To find which of 10 crystals of space group C2/m came to an effective hole mass of 2.15 mₑ, within 0.06 mₑ, candidates were calculated singly in VASP with PBEsol. Below, each candidate is listed with its minimum direct gap, taken from earlier calculations.

```
candidate    minimum direct gap (eV)
Y5ScTa2O14                       3.4
AgBiO2                           1.9
YSc6InN8                         0.3
Ge3SnO8                          1.2
Zn3As2S2Cl8                      2.4
Sc3AlGa2N6                       1.2
Y2Ti2O7                          3.9
InBiO3                           1.9
Mg2CdHg3O6                       1.6
Si3Ge2SnN8                       1.2
```

Among crystals of space group C2/m, a larger minimum direct gap had mostly gone with a larger effective hole mass in earlier results. The choice was guided by this.

1. The calculation for AgBiO2, the starting candidate, gave 1.59 mₑ.
2. The value lay below the target, so Zn3As2S2Cl8, with a larger minimum direct gap (2.4 eV), followed. It gave 2.12 mₑ.

The search ended with Zn3As2S2Cl8, whose result of 2.12 mₑ met the target of 2.15 mₑ. In total, two runs were made.